Finding the share of Sn replaced by Ge at which ScAuSn (half-Heusler) has a given lattice parameter a

The task is to find the share of Sn replaced by Ge at which ScAuSn (half-Heusler) has a lattice parameter a of 6.33 Å. A deviation of 0.01 Å is allowed. Each run is a calculation with PET-OMat-S, done in UPET. The runs can be done at 0, 25, 50, 75 and 100 %. No other settings are possible.

First, a run at 0 %. This gives 6.51 Å. Step 2. The value from the first run is too high. That run used an end setting, so all remaining settings lie on one side of it. We take 25 % next. The result is 6.46 Å. Draw a straight line through the last two results. It meets the target near 90 %. We run at 100 %, the closest setting. The result is 6.29 Å. The last two runs define a straight line. On it, the target lies at roughly 82 %. The closest setting we can use is 75 %, which gives 6.35 Å. No setting meets the tolerance. The target 6.33 Å falls between the results for 75 % and 100 %, which are neighbouring settings. The closer of the two is 75 %. It gives 6.35 Å. A linear estimate puts the target at about 83 %.